Out of 12 crystals of three elements, the aim was to find one with a bulk modulus of 47 GPa, allowing 5 GPa. Candidates were calculated one after another with MACE-MPA-0 in MACE 0.3.16. The table below lists the mean nearest-neighbour distance of each candidate, taken from earlier calculations.

| candidate | structure | mean nearest-neighbour distance (Å) |
|---|---|---|
| NbAsO4 | Cmmm | 2.0421 |
| LiGdAl3 | I4mm | 2.6178 |
| ZrSnC2 | P-4m2 | 2.1910 |
| ZrGeO4 | C2/m | 1.8591 |
| Co5Cu2Ag | Pm | 2.4839 |
| Cu3Ag3Pt | Cmcm | 2.6671 |
| Hf5As5O2 | C2/m | 2.3940 |
| Mg2Zn3O5 | R3m | 1.9966 |
| Ti2N2O | Cc | 1.9007 |
| VSi4C5 | Imm2 | 1.9039 |
| Al3Ni2Au3 | P4mm | 2.5878 |
| Y2PBr3 | P4/mmm | 2.8173 |

Among crystals of three elements, earlier results showed that the bulk modulus was mostly lower where the mean nearest-neighbour distance was larger. The search followed this trend. Starting with Al3Ni2Au3, we found a bulk modulus of 129 GPa. Being too high, the result led to the choice of Cu3Ag3Pt, a crystal with a larger mean nearest-neighbour distance of 2.6671 Å, which yielded 110 GPa. Since the last result was too high, a candidate with a larger mean nearest-neighbour distance was taken. For Y2PBr3 (2.8173 Å), 50 GPa was obtained. This crystal fell within the tolerance, so the search was complete after three runs.